**Searching among films with (100) faces that contain nitrogen for a given ionisation energy**

We now seek, among 12 films with (100) faces that contain nitrogen, a crystal with an ionisation energy of 5.223 eV, allowing 0.080 eV. The ionisation energy is obtained with PBEsol in Quantum ESPRESSO 7.5 for one candidate after another.

Previous calculations provide the band gap for all candidates. They are shown in the table that follows.

| candidate | crystal structure | film | band gap (eV) |
|---|---|---|---|
| GaB2N3(100) | Imm2 | 8.2 Å | 2.165 |
| Ga3In3As5N(100) | – | 12 Å, N at the surface | 0.610 |
| AlBN2(100) | Pmn2_1 | 7.1 Å | 2.933 |
| AlGa2P2N(100) | Imm2 | 3.6 Å | 1.069 |
| Sc5InN6(100) | C2/m | 9.5 Å | 0.538 |
| Sc3Al2N5(100) | C2/m | 17.6 Å | 0.852 |
| NaNO2(100) | Imm2 | 3.5 Å | 2.829 |
| Ga2PN(100) | Pmn2_1 | 3.5 Å | 2.612 |
| Sc2AlN3(100) | C2/m | 13.8 Å | 0.573 |
| Sc2Al2InN5(100) | C2/m | 8.8 Å | 0.267 |
| Ga2InN3(100) | Cmc2_1 | 5.0 Å | 1.162 |
| YSc2InN4(100) | I4/mmm | 9.3 Å | 0.931 |

For films with (100) faces that contain nitrogen, previous results indicate that the band gap and the ionisation energy tend to rise together, those with a larger band gap mostly having a higher ionisation energy. We use this to pick candidates.

For Ga2PN(100), the first candidate, the calculation gives an ionisation energy of 5.667 eV.

Since the value is too high, the next candidate is GaB2N3(100), with a smaller band gap of 2.165 eV. Its result is 5.861 eV.

Against expectation, GaB2N3(100) ends up further from the target. The band gap is a guide, not a law, and the search continues. To bring the value down, we move to a smaller band gap and take Ga2InN3(100), at 1.162 eV. The calculation gives 5.985 eV.

Contrary to the rule of thumb, Ga2InN3(100) lies further from the target. Evidently the band gap is not the whole story, and we continue. To bring the value down, we move to a smaller band gap and take Sc2Al2InN5(100), at 0.267 eV. The calculation gives 3.998 eV.

By a linear estimate the target should lie at a band gap of about 0.819 eV. No remaining candidate is closer than Sc3Al2N5(100), at 0.852 eV, and its result is 4.069 eV.

The value falls short, so we pick AlGa2P2N(100), whose band gap is larger at 1.069 eV. It yields 5.203 eV.

Its result lies within the tolerance of the target, so this is the crystal sought, found after six runs.